Goal of this search: a strain normal to the plane of -0.385 % for GaN (rock salt), with a tolerance of 0.070 %. The setting varied is biaxial strain in the (110) plane. Calculations use N12 in VASP. For this search, the available settings are -1.5, -0.75, +0.75 and +1.5 %. Values in between cannot be calculated.

Run one is at -0.75 %. It yields 0.264 %. We know that a crystal that is stretched in a plane usually gets thinner across it. The current value is too high. This points to +1.5 % as the next setting. The result is -0.695 %. By a straight line through the last two points, the target lies at about +0.77 %. The run at +0.75 %, the nearest setting, gives -0.386 %. This is within the tolerance. The search ends.